Using GPAW with PBEsol, we calculate the maximum zone-centre phonon frequency without LO shift of 13 crystals of three elements one at a time, until one reaches 193.80 cm⁻¹ within 20.00 cm⁻¹.

The following table gives the bulk modulus for each candidate, as obtained in earlier calculations.

| candidate | structure | bulk modulus (GPa) |
|---|---|---|
| MnZn2Au | P4/mmm | 137 |
| Al2CS | P3m1 | 97 |
| TiAl5Cu | P4/mmm | 107 |
| LiAuI2 | R3m | 25 |
| RbLiSe | P4/nmm | 24 |
| K2BaS2 | P-3m1 | 28 |
| WTeO6 | P4mm | 203 |
| Mg4Se3S | P-43m | 50 |
| TiCoBi | half-Heusler | 140 |
| MgGeN2 | I-42d | 158 |
| CdSnO3 | R32 | 155 |
| Ba3GeS4 | Pm-3m | 49 |
| In3SbP2 | P3m1 | 57 |

For crystals of three elements, earlier results suggest a simple trend: the bulk modulus and the maximum zone-centre phonon frequency without LO shift tend to rise together, so a higher bulk modulus mostly means a higher maximum zone-centre phonon frequency without LO shift. We let this trend guide the search.

We start the search with TiAl5Cu and obtain 350.87 cm⁻¹.

Since the value is too high, the next candidate should have a lower bulk modulus. We take In3SbP2, with 57 GPa, which gives 312.54 cm⁻¹.

This is too high, so we turn to a crystal with a lower bulk modulus: K2BaS2, whose bulk modulus is 28 GPa. It gives 199.86 cm⁻¹.

That matches the target of 193.80 cm⁻¹, so this is the crystal we wanted, and the search is complete after three runs.